The question here is which pressure gives Lu (hcp) a product of resistivity and mean free path of 8.462 ×10⁻¹⁶ Ω m², to within 0.050 ×10⁻¹⁶ Ω m². Calculations with PBEsol, run in VASP 6.6.1, are used to answer it. We can perform runs at 0, 2, 4 and 6 GPa, but at no other settings.

Starting at 0 GPa, the result is 9.368 ×10⁻¹⁶ Ω m².

The value obtained at the extreme setting used first is too high. This leaves only the settings on one side to be examined, beginning with 4 GPa, for which the calculation gives 8.763 ×10⁻¹⁶ Ω m².

Assuming a straight-line dependence through the last two runs, the target would be met at about 6.0 GPa. At 6 GPa, the nearest available setting, the result is 8.431 ×10⁻¹⁶ Ω m².

That is within the tolerance, and no further run is needed.